At which biaxial strain in the (0001) plane does the strain normal to the plane of V2AlC (P6_3/mmc) reach -1.20 %, within 0.10 %? Calculations with PBE in SIESTA answer this. Calculations can be run at -2, -1, +1 and +2 % and at no other settings.

At -1 %, the first calculation gives 0.62 %.

With the value too high, the search moves toward +2 % because a crystal that is stretched in a plane usually gets thinner across it. That run gives -1.26 %.

This meets the target -1.20 % within the tolerance. The search ends here, after two runs.

By interpolation, the setting for exactly -1.20 % is about +1.90 %.